Using GPAW with local orbitals with PBE, candidates from 11 crystals that contain lead are calculated one by one until the effective electron mass matches 0.455 mₑ within 0.009 mₑ. For each candidate, the minimum direct gap was obtained in earlier calculations. The values are collected here.

```
candidate	minimum direct gap (eV)
Hg2Pb2Te3Se (Cm)	0.643
Cd5Pb3Te8 (Cm)	1.205
SnPb2Se4 (Ama2)	1.372
Pb4Te3Se (P3m1)	1.060
SnPb2Te4 (Ama2)	0.629
Cd3Pb2TeSe4 (Cm)	1.161
CdPbSeS (R3m)	0.939
ZrHfPb2O6 (Amm2)	2.855
CdPbSeS (Cm)	1.571
TiSnPb2O6 (Amm2)	1.970
Zn2Pb4Te5Se (Pm)	0.965
```

Earlier results for crystals that contain lead show that those with a larger minimum direct gap mostly have a larger effective electron mass, and this guides the choice.

First, CdPbSeS (Cm) is calculated, giving 0.536 mₑ. Since the result is too high, we pick a crystal with a smaller minimum direct gap, namely Cd3Pb2TeSe4 (1.161 eV), and get 0.298 mₑ. A straight line through the last two results puts the target at a minimum direct gap of about 1.431 eV. Among the candidates left, SnPb2Se4 comes nearest (1.372 eV), and it gives 0.454 mₑ. Here the search ends, since this is the crystal we wanted.